At which share of Te replaced by S does the lattice parameter a of PbTe (rock salt) come to 6.3293 Å, within 0.0300 Å? This is determined from PBEsol calculations carried out in Quantum ESPRESSO. The available runs are restricted to 0, 25, 50, 75 and 100 %, and no intermediate settings can be computed.

A first calculation at 75 % gives 6.0584 Å.

The first result lies below the target, but the direction in which to proceed cannot be inferred from one run. At 25 %, the value is 6.3259 Å.

The result is within the tolerance, so the search is complete after two runs.